This section looks for a maximum zone-centre phonon frequency without LO shift of 566.37 cm⁻¹, to within 10.00 cm⁻¹, among 10 crystals of space group Fm-3m. The maximum zone-centre phonon frequency without LO shift of each candidate is computed separately with PET-MAD-S 1.6 in UPET.

For each candidate, the volume per atom from earlier calculations is given in the table.

| candidate | volume per atom (Å³) |
|---|---|
| Na2PbClF6 | 21.2 |
| Sr3WO6 | 15.3 |
| YTl2AuCl6 | 29.9 |
| KLi2InF6 | 18.0 |
| CaMoPb2O6 | 14.2 |
| Rb2PbClF6 | 21.8 |
| Cs2SnF6 | 21.3 |
| K2TlWF6 | 19.8 |
| Na2ScAgF6 | 16.1 |
| K2PbClF6 | 21.2 |

Among crystals of space group Fm-3m, a larger volume per atom has mostly gone with a lower maximum zone-centre phonon frequency without LO shift in earlier results, and the search uses this as a guide.

The first candidate is Rb2PbClF6, with a maximum zone-centre phonon frequency without LO shift of 493.90 cm⁻¹. This lies below the target. With its smaller volume per atom of 19.8 Å³, K2TlWF6 is calculated next and gives 507.49 cm⁻¹. Below the target, the search moves to a smaller volume per atom and takes KLi2InF6 (18.0 Å³). This gives 561.40 cm⁻¹. The crystal matches the target value 566.37 cm⁻¹ within the tolerance, which ends the search.